Choice of biaxial strain in the (010) plane for a target density in TaMo3S8 (Imm2)

For TaMo3S8 (Imm2) I look for the biaxial strain in the (010) plane that brings the density to 5.73 g/cm³ within 0.01 g/cm³. The runs are r2SCAN+D3(BJ) calculations done in VASP. I can only run calculations at the following settings: -2.25, -1.5, -0.75 and 0 %.

Beginning with 0 %, I get 5.52 g/cm³.

Because stretching a crystal usually lowers its density, a value that is too low tells me which side to search. I choose −1.5 % and obtain 5.66 g/cm³.

The linear estimate through the last two points is −2.25 %. Taking the nearest available setting, −2.25 %, I obtain 5.73 g/cm³.

This is within the tolerance, so I stop here.